Searching among films with (10-10) faces for a chosen ionisation energy

Which of 15 films with (10-10) faces reaches an ionisation energy of 8.9 eV, within 0.2 eV? We compute candidates one by one using PBEsol in Quantum ESPRESSO 7.5.

The table lists the band gap of every candidate, taken from earlier calculations.

<table>
<tr><th>candidate</th><th>crystal structure</th><th>film</th><th>band gap (eV)</th></tr>
<tr><td>GaSb(10-10)</td><td>wurtzite</td><td>7.5 Å</td><td>0.48</td></tr>
<tr><td>YF3(10-10)</td><td>P-3m1</td><td>10.2 Å</td><td>7.05</td></tr>
<tr><td>ScGa2InO6(10-10)</td><td>P-3m1</td><td>5.7 Å</td><td>2.14</td></tr>
<tr><td>GaInS3(10-10)</td><td>R32</td><td>7.3 Å</td><td>1.43</td></tr>
<tr><td>ZnTe(10-10)</td><td>wurtzite</td><td>11.1 Å</td><td>1.69</td></tr>
<tr><td>AlN(10-10)</td><td>wurtzite</td><td>16.2 Å</td><td>2.78</td></tr>
<tr><td>CuI(10-10)</td><td>wurtzite</td><td>10.9 Å</td><td>1.50</td></tr>
<tr><td>LiYSi(10-10)</td><td>P-62m</td><td>6.0 Å</td><td>0.30</td></tr>
<tr><td>AlSb(10-10)</td><td>wurtzite</td><td>15.1 Å</td><td>0.93</td></tr>
<tr><td>Na3Bi(10-10)</td><td>P6_3/mmc</td><td>4.7 Å</td><td>0.22</td></tr>
<tr><td>Ca2HN(10-10)</td><td>P-3m1</td><td>9.0 Å</td><td>1.31</td></tr>
<tr><td>ScAl3In2N6(10-10)</td><td>P31m</td><td>9.8 Å</td><td>1.64</td></tr>
<tr><td>Sn3Se2S(10-10)</td><td>P-3m1</td><td>7.2 Å</td><td>0.63</td></tr>
<tr><td>AlGa3In2N6(10-10)</td><td>P31m</td><td>14.8 Å</td><td>1.24</td></tr>
<tr><td>KSnAs(10-10)</td><td>P6_3mc</td><td>7.1 Å</td><td>0.44</td></tr>
</table>

Within films with (10-10) faces, earlier results show that a larger band gap mostly means a higher ionisation energy. The search relies on this rule for these crystals only.

The calculation for CuI(10-10), our first pick, gives 4.6 eV.

Since the value is too low, we try AlN(10-10), which has a larger band gap (2.78 eV). Result: 5.7 eV.

Linear estimate: a band gap of about 6.50 eV. Nearest remaining candidate: YF3(10-10) (7.05 eV). Result: 8.9 eV.

This is the crystal we want, and the search ends.